**Screening crystals that contain arsenic for a specified effective hole mass**

Of 11 crystals that contain arsenic, which reaches an effective hole mass of 0.173 mₑ, within 0.030 mₑ? Calculations with PBEsol in VASP answer this, one candidate at a time.

The table gives the band gap of every candidate from earlier calculations.

| candidate | band gap (eV) |
|---|---|
| ScAlAsP (Cc) | 1.199 |
| Al3In2As5 (C2) | 0.949 |
| Au6AsPS6 (R3) | 1.375 |
| Al6Sb2As3P (P31m) | 1.021 |
| Al4In6SbAs8P (P1) | 0.405 |
| Al3GaIn4As4P4 (P1) | 0.926 |
| CaAsCN (R3m) | 1.111 |
| AlGaInAs3 (Pc) | 0.461 |
| Al3AsP2 (C222) | 1.213 |
| Ga4As3P (Pc) | 0.725 |
| Al4In4Sb7As (Fmm2) | 0.405 |

Among crystals that contain arsenic, those with a larger band gap have mostly had a larger effective hole mass in earlier results, and the search uses this. AlGaInAs3 is calculated first and gives 0.088 mₑ. The result lies below the target, so Ga4As3P is tried next, as its band gap is larger (0.725 eV). It gives 0.107 mₑ. The value lies below the target, so Al3GaIn4As4P4 is chosen for its larger band gap, 0.926 eV. It yields 0.159 mₑ. That is close enough to the target, and this crystal is the one looked for.